Among 11 crystals that contain zinc, we want one whose formation energy comes to -1.2670 eV/atom, within 0.0600 eV/atom. Calculations run one candidate at a time with PBE in VASP. The table below lists the mean nearest-neighbour distance for each candidate, taken from earlier calculations.

| candidate | structure | mean nearest-neighbour distance (Å) |
|---|---|---|
| Zn2Ga3InO8 | Cm | 1.985 |
| Zn4SeS3 | P-43m | 2.380 |
| MgZn6CdO8 | Imm2 | 1.985 |
| Mg3ZnSe4 | Cmmm | 2.706 |
| Mg5Zn3S8 | R3m | 2.588 |
| Zn4GaHgOs2 | R-3m | 2.647 |
| ZnFe5O8 | F-43m | 1.964 |
| ZnFePBr | Cm | 2.444 |
| Mg3Zn3Se5S | Cm | 2.478 |
| MgZn4O5 | R-3m | 2.154 |
| ZnBe2Cd4HgSe8 | Cm | 2.443 |

Past results for crystals that contain zinc point the way: a larger mean nearest-neighbour distance has mostly come with a higher formation energy, and the choice follows from that.

Our first calculation is for Mg5Zn3S8 and gives -1.0111 eV/atom. The value lies above the target, and ZnFePBr, whose mean nearest-neighbour distance of 2.444 Å is smaller, is tried next. The result is -0.0966 eV/atom. The step to ZnFePBr went against expectations and away from the target. The mean nearest-neighbour distance alone does not decide the outcome, and we continue from here. Being too high, this points towards a smaller mean nearest-neighbour distance. The candidate ZnFe5O8, with a mean nearest-neighbour distance of 1.964 Å, gives -1.2573 eV/atom. That fits the target of -1.2670 eV/atom, so this crystal is the answer.